The aim here is to find the strain along [001] under uniaxial stress that gives Ni3PtSi4 (P2_1) a volume per atom of 13.100 Å³ within 0.005 Å³. All calculations were done with PBE in VASP. Only 0, +1.5, +3 and +4.5 % can be used as settings.

At 0 %, the first calculation yields 13.058 Å³.
The value so far is too low. Since stretching a crystal usually gives it more volume, I moved to +3 %, which gave 13.140 Å³.
Drawing a straight line through the two most recent results puts the target at roughly +1.5 %. The nearest setting I can use is +1.5 %. It gives 13.102 Å³.
That is close enough to the target of 13.100 Å³, and no further runs were needed.